### Searching crystals of four elements for a set effective electron mass

Among 11 crystals of four elements, the aim was an effective electron mass of 0.154 mₑ to within 0.010 mₑ. Each candidate was calculated in turn with BLYP+D3 in SIESTA. Each candidate's minimum direct gap, taken from earlier calculations, is given in the table.

```
candidate           minimum direct gap (eV)
Al2GaAsP2 (I-4m2)                      1.75
K2Au2I3Cl3 (Fmm2)                      0.32
NaLaMg4As4 (P2/m)                      1.01
NaLaMg4P4 (P2/m)                       1.04
Al2GaInO6 (R3)                         2.99
AlInCu2Te4 (I-4)                       0.52
NaLaMg4Bi4 (P2/m)                      0.56
Rb2K2Br2O (I4/mmm)                     0.92
Rb2Au2I3Cl3 (Fmm2)                     0.34
Al2GaSb2As (I-4m2)                     0.32
NaLaMg4Sb4 (P2/m)                      0.62
```

Earlier results for crystals of four elements showed that those with a larger minimum direct gap mostly had a larger effective electron mass, and this guided the choice.

1. The first candidate was NaLaMg4Sb4, with an effective electron mass of 0.344 mₑ.
2. Since the result was too high, we chose K2Au2I3Cl3, with a smaller minimum direct gap of 0.32 eV. It gave 0.152 mₑ.

This crystal was the one sought, which ended the search.